## Search over pressure for a prescribed lattice parameter c of GeBiSbTe4 (I-4m2)

Objective: find the pressure at which the lattice parameter c of GeBiSbTe4 (I-4m2) reaches 12.03 Å within 0.01 Å. Each run is a PBE calculation in VASP 6.6.1. Runs are available only at the following settings: 0, 0.5, 1 and 2 GPa.

Run 1, at 0 GPa: 12.15 Å. Because pressure usually shortens the lattice parameters, and the value obtained so far is too high, the search moves to 1 GPa. This run gives 12.03 Å. The result agrees with the target of 12.03 Å within the tolerance. The search is complete after two runs.